A search for a target band gap of MgZnSeS (P3m1) by adjusting the pressure

The aim is to find the pressure at which the band gap of MgZnSeS (P3m1) reaches 1.937 eV, within 0.020 eV. Calculations with PBEsol in GPAW 26.7.0 are used to answer this. At settings other than 0, 1.5, 3 and 6 GPa, no runs could be done.

At 0 GPa, the first calculation gives 1.848 eV. With the first run at the limit of the range and its value too low, only the settings on the far side were left to try. 1.5 GPa came next and gave 1.938 eV. This is within the tolerance, so the search ended after two runs.